The question here concerns Ti2AlMoC2 (P6_3mc): for what biaxial strain in the (11-20) plane is its density equal to 5.43 g/cm³, within 0.02 g/cm³? I address it with PET-OMat-S, as implemented in UPET. Calculations are available only at the following settings: -3, -2, -1 and 0 %.

The run at 0 %, with which I began, gives 5.38 g/cm³. The value so far is too low. Since stretching a crystal usually lowers its density, I move to -2 %, which gives 5.54 g/cm³. A straight line through the last two runs reaches the target at about -0.6 %. The nearest available setting is -1 %, and there I obtain 5.46 g/cm³. Between -1 % and 0 %, which are adjacent among the available settings, the result passes through 5.43 g/cm³, but neither setting gives a value within the tolerance. I therefore report -1 % as the closest, with 5.46 g/cm³. Linear interpolation places the target at about -0.6 %.